Which biaxial strain in the (001) plane gives MnF2 (rutile) a density of 3.949 g/cm³, within 0.008 g/cm³? Runs with PBEsol in VASP 6.6.1 settle this. Restrict the search to 0, +1.2, +2.4 and +3.6 %, since these are the only settings at which runs can be carried out.

Starting at +3.6 %, the calculation gives 3.797 g/cm³. The value so far is too low. Since stretching a crystal usually lowers its density, the next setting to try is +1.2 %, which gives 3.899 g/cm³. A straight line through the two latest results meets the target near 0.0 %, so the next run is at 0 %: 3.949 g/cm³. The result agrees with the target of 3.949 g/cm³ within the tolerance, so no further runs are needed.

Below is a summary of every run, listed in the order in which it was done.

| strain (%) | density (g/cm³) |
|---|---|
| 3.6 | 3.797 |
| 1.2 | 3.899 |
| 0 | 3.949 |